Which of 12 crystals that contain copper has a net spin moment per atom of 0.26 μB, within 0.02 μB? The net spin moment per atom is calculated for one candidate at a time with optB88-vdW in SIESTA. Earlier calculations give the density of states near the Fermi level for every candidate, as the following table shows.

| candidate | DOS within 0.2 eV of the Fermi level (states/eV per atom) |
|---|---|
| CuCl2 (R-3m) | 1.1 |
| Co2NiCu (P4/mmm) | 1.4 |
| MnCu3Se2S2 (Cmm2) | 0.4 |
| CoNiCu (Imm2) | 1.2 |
| ZnCu2Cl6 (C2/m) | 0.9 |
| CoNiCu2 (Cm) | 0.9 |
| NaNiCuS2 (P3m1) | 0.9 |
| CoCuSe2 (P-4m2) | 1.1 |
| FeCu3Se2S2 (Cmm2) | 0.4 |
| CoCu (P3m1) | 0.7 |
| Zn2CdCuO4 (Pm) | 0.2 |
| NaCoCuS2 (P3m1) | 0.8 |

The choice of candidates is guided by a trend seen in earlier results for crystals that contain copper: where the density of states near the Fermi level is higher, the net spin moment per atom is mostly larger as well.

1. The first run is for Zn2CdCuO4 and gives 0.13 μB.
2. Because the last result falls short of the target, MnCu3Se2S2 is taken next for its higher density of states near the Fermi level of 0.4 states/eV per atom. Its result is 0.25 μB.

The result matches the target of 0.26 μB within the tolerance, and this crystal is the one sought. The search ends after two runs.